## Finding the strain along [001] under uniaxial stress that gives C (diamond) the volume per atom we want

This example shows how to search for the strain along [001] under uniaxial stress that brings the volume per atom of C (diamond) to 5.797 Å³, within 0.010 Å³. Each run is an r2SCAN calculation in VASP 6.6.1. Only the following settings are available for the runs: 0, +1.5, +3 and +4.5 %.

Starting at 0 %, we obtain 5.655 Å³. So far the value is too low. Since stretching a crystal usually gives it more volume, the next setting to try is +1.5 %, which gives 5.725 Å³. If we draw a straight line through the last two results, it meets the target at roughly +3.0 %. We therefore run at +3 %, the closest available setting, and get 5.797 Å³. This is near enough to 5.797 Å³, so we stop after three runs.

The runs discussed above are collected in the table below, in the order in which they were carried out.

```json
[
  {"strain (%)": 0, "volume per atom (Å³)": 5.655},
  {"strain (%)": 1.5, "volume per atom (Å³)": 5.725},
  {"strain (%)": 3, "volume per atom (Å³)": 5.797}
]
```